A screen of crystals that contain tin for a desired maximum zone-centre phonon frequency without LO shift

This section seeks, among 13 crystals that contain tin, a crystal whose maximum zone-centre phonon frequency without LO shift equals 785.2 cm⁻¹ to within 30.0 cm⁻¹, with each candidate calculated in turn using PBE as implemented in VASP.

Previous calculations supply the volume per atom of all candidates considered here, which are listed in the following table.

| candidate | structure | volume per atom (Å³) |
|---|---|---|
| Ag3Sn | Cu3Au type | 19.401 |
| BaSnP2O8 | C2/m | 14.747 |
| Si4Ge5Sn | I-4m2 | 23.338 |
| Si5Sn3 | P-43m | 25.809 |
| Zn2SnO4 | Pbam | 12.098 |
| SrHfTiSnO6 | F-43m | 13.177 |
| BaNaAgSnSe4 | C2 | 29.932 |
| MgSn2Se2S | P-3m1 | 24.786 |
| BaSn2PbO6 | P4/mmm | 14.372 |
| Tl2CdSnTe4 | I-42m | 34.517 |
| Sr2HfSnO6 | P4/mbm | 13.830 |
| Hg2SnF6 | P-31m | 17.690 |
| RbSnBr3 | cubic perovskite | 40.362 |

Earlier results for crystals that contain tin show that those with a larger volume per atom mostly have a lower maximum zone-centre phonon frequency without LO shift, and this trend guides the choice of candidates.

For the first candidate, SrHfTiSnO6, the result is 820.1 cm⁻¹.

The result lies above the target, so the next candidate should have a larger volume per atom. This is BaSn2PbO6, whose volume per atom is 14.372 Å³, and it yields 681.1 cm⁻¹.

The result lies below the target, so the next candidate should have a smaller volume per atom. This is Sr2HfSnO6, whose volume per atom is 13.830 Å³, and it yields 787.2 cm⁻¹.

The search therefore ends with this crystal, which matches the target of 785.2 cm⁻¹ after three runs.